This search concerns CdHgS2 (P3m1): which biaxial strain in the (10-10) plane brings its density to 6.24 g/cm³, within 0.01 g/cm³? Each run is a calculation with LDA in SIESTA. The runs are restricted to the settings 0, +0.8, +1.6 and +2.4 %. Intermediate values cannot be computed.

The initial run at +0.8 % gives a value of 6.31 g/cm³. The value obtained is too high. Physically, stretching a crystal usually lowers its density. The search accordingly proceeds to +1.6 %, with a result of 6.27 g/cm³. From a straight line through the last two points, about +2.20 % is expected to meet the target. The nearest setting is +2.4 %, and it gives 6.24 g/cm³. Since this is within the tolerance, the search is closed, having taken three runs in total.

A summary of the runs, in the sequence in which they were made, is given below.

\begin{tabular}{lr}
\hline
strain (\%) & density (g/cm³) \\
\hline
0.8 & 6.31 \\
1.6 & 6.27 \\
2.4 & 6.24 \\
\hline
\end{tabular}